### Which of the crystals of space group R3m reaches the wanted maximum zone-centre phonon frequency without LO shift

Target: a maximum zone-centre phonon frequency without LO shift of 494 cm⁻¹ ± 20 cm⁻¹, among 14 crystals of space group R3m. Each maximum zone-centre phonon frequency without LO shift is calculated individually with PBE+D3(BJ) in GPAW.

For each candidate, the mean nearest-neighbour distance is already known from previous calculations:

| candidate | mean nearest-neighbour distance (Å) |
|---|---|
| InSbSe3 | 2.764 |
| Ga2TeSe | 2.517 |
| Sb2TeSeS | 2.852 |
| GaInTeSe | 2.635 |
| MoSe2 | 2.526 |
| Bi2Te2Se | 3.019 |
| Ga2SeS | 2.418 |
| TaBiC2 | 2.121 |
| As2Te2S | 2.727 |
| Mg2BiBr | 2.781 |
| ZnGeN2 | 1.887 |
| BiSbSe3 | 2.862 |
| CeZrS2O2 | 2.358 |
| NiICl | 2.538 |

The choice of candidate follows a trend seen in earlier results for crystals of space group R3m: a larger mean nearest-neighbour distance mostly comes with a lower maximum zone-centre phonon frequency without LO shift.

First, Sb2TeSeS is calculated, giving a maximum zone-centre phonon frequency without LO shift of 211 cm⁻¹. The value falls short. Ga2SeS, with a smaller mean nearest-neighbour distance of 2.418 Å, is tried next and gives 339 cm⁻¹. A straight line through the two latest results suggests a mean nearest-neighbour distance of about 1.892 Å. The next run is for ZnGeN2, at 1.887 Å, and gives 775 cm⁻¹. A linear estimate from the last two results points to a mean nearest-neighbour distance near 2.229 Å. The closest remaining candidate is TaBiC2, at 2.121 Å, with a result of 730 cm⁻¹. The result is above the target. We move to a larger mean nearest-neighbour distance and try CeZrS2O2 (2.358 Å), which gives 498 cm⁻¹. This crystal matches the target of 494 cm⁻¹, and the search ends after five runs.